We want to find the share of Si replaced by Ge at which ZrHfSi2O8 (I-4m2) has a volume per atom of 11.22 Å³, give or take 0.04 Å³. To get there we run PBEsol calculations in VASP. The settings we can run are 0, 25, 50, 75 and 100 %, and those are the only ones available to us.

Starting at 75 %, we get 11.42 Å³.
The result is too high, and we need a second point to know which way to move. At 100 % we get 11.62 Å³.
From the last two runs, a linear estimate says about 50 %. We go to 50 %, as close as we can get, and the result is 11.22 Å³.
Close enough, so no further runs are needed.